The target is a maximum zone-centre phonon frequency without LO shift of 295.75 cm⁻¹ for AlSb (zinc blende), within 0.50 cm⁻¹. The setting to vary is biaxial strain in the (001) plane. Each run uses PBE in CP2K. The settings at which a calculation may be performed are restricted to 0, +1, +2 and +3 %.

At 0 %, the first run yields 302.77 cm⁻¹. An end setting was tried first, and the value was too high. The remaining settings all lie on one side of it. Next comes +1 %, which gives 299.48 cm⁻¹.

A linear estimate from the last two runs points to about +2.1 %. The run at +2 % is the nearest possible. Its value is 295.92 cm⁻¹. This is within the tolerance. The search ends here.

Here are all the runs described above. They are listed in the order they were made.

\begin{tabular}{lr}
\hline
strain (\%) & max. phonon at Γ, no LO shift (cm⁻¹) \\
\hline
0 & 302.77 \\
1 & 299.48 \\
2 & 295.92 \\
\hline
\end{tabular}